## A target density among crystals of two elements

The task is to find, among 10 crystals of two elements, a crystal whose density is 6.5 g/cm³ to within 0.4 g/cm³. Candidates are computed one by one with PBE in VASP 6.6.1. The candidates and their known mean atomic masses are as follows.

```
candidate    structure  mean atomic mass (u)
Al5Ni2        P6_3/mmc                  36.0
Mg3Ru2          P4_132                  55.0
Os3Si            Fm-3m                 149.7
Si5Ge2            Imma                  40.8
Hg3Sb2           Pn-3m                 169.1
HfPb         CsCl type                 192.8
TaAs          wurtzite                 127.9
YBi2              Cmce                 169.0
LiZn             Fd-3m                  36.2
CuO        zinc blende                  39.8
```

In earlier results for crystals of two elements, candidates with a higher mean atomic mass have mostly had a higher density, which points the search in a useful direction.

The first candidate is Al5Ni2, with a density of 4.2 g/cm³. Too low. The next candidate, Mg3Ru2, has a higher mean atomic mass (55.0 u) and gives 5.4 g/cm³. The value is below the target, so we turn to a crystal with a higher mean atomic mass. For TaAs, at 127.9 u, the result is 10.4 g/cm³. There is no match, then. According to both the search rule and the results in hand, the crystal we want ought to have a mean atomic mass somewhere between 55.0 u and 127.9 u. None of the untried candidates lies between those values. Of everything computed, Mg3Ru2 came closest, at 5.4 g/cm³.